# Finding the strain along [0001] under uniaxial stress at which HfV4C3 (P6_3/mmc) reaches a target uniaxial stress

The aim is the strain along [0001] under uniaxial stress at which HfV4C3 (P6_3/mmc) has a uniaxial stress of −6.755 GPa, to within 0.600 GPa. Calculations use PBEsol in VASP. Runs are restricted to -2, -1, +1 and +2 %, and the search is confined to these settings.

A first run at +1 % yields 3.201 GPa. It is known that more stretching needs more tensile stress. Because the current value is too high, the next run used −1 % and obtained −3.289 GPa. Drawing a straight line through the last two results puts the target near −2.1 %. The run at −2 %, the nearest setting, gives −6.605 GPa. That result is within the tolerance, and the search stops after three runs.